We seek the thickness of a film with (100) faces at which ThSO (P4/nmm) has a band gap of 3.3 eV, within 0.1 eV. The calculations use PBEsol in the unnamed plane-wave code. The search is limited to the settings 3.9, 5.9, 7.9 and 9.8 Å.

The first run is at 7.9 Å. It gives 2.1 eV. The value lies below the target. The direction is not yet known. So we try 3.9 Å, which gives 3.3 eV. That lies within the tolerance. The search took two runs.